Selection of a crystal with a target surface energy from films with (110) faces that contain tantalum

This section describes a search among 11 films with (110) faces that contain tantalum for a surface energy of 2.5 J/m², with a tolerance of 0.1 J/m². Calculations are performed with PET-MAD-S 1.6 in UPET, one candidate at a time.

The mean nearest-neighbour distance of each candidate, known from earlier calculations, is listed below.

\begin{tabular}{lrrr}
\hline
candidate & crystal structure & film & mean nearest-neighbour distance (Å) \\
\hline
TiTaNb2C4(110) & P4mm & 11.1 Å & 2.138 \\
Hf2TaNbC4(110) & P4/mmm & 6.8 Å & 2.217 \\
Ta2VC3(110) & I4/mmm & 6.6 Å & 2.103 \\
ScTaRu2(110) & Heusler & 11.1 Å & 2.644 \\
TaRe2(110) & I4/mmm & 6.7 Å & 2.652 \\
TaNb3(110) & Fm-3m & 7.0 Å & 2.792 \\
Ta(110) & bcc & 18.6 Å & 2.809 \\
Ta3NbC4(110) & P4/mmm & 11.2 Å & 2.149 \\
ZrTaC2(110) & P4/mmm & 4.6 Å & 2.191 \\
TiTaRe2(110) & Heusler & 8.9 Å & 2.657 \\
Ta3WMo2(110) & P4/mmm & 6.8 Å & 2.726 \\
\hline
\end{tabular}

For films with (110) faces that contain tantalum, it is known from earlier results that a larger mean nearest-neighbour distance is mostly accompanied by a higher surface energy. This trend is used to select the next candidate. The calculation of Hf2TaNbC4(110) is carried out first and gives 1.7 J/m². The last result falls short of the target. A candidate with a larger mean nearest-neighbour distance is therefore calculated: ScTaRu2(110) (2.644 Å), which yields 2.5 J/m². The search ends here, since this crystal reaches the target of 2.5 J/m² within the tolerance after two runs.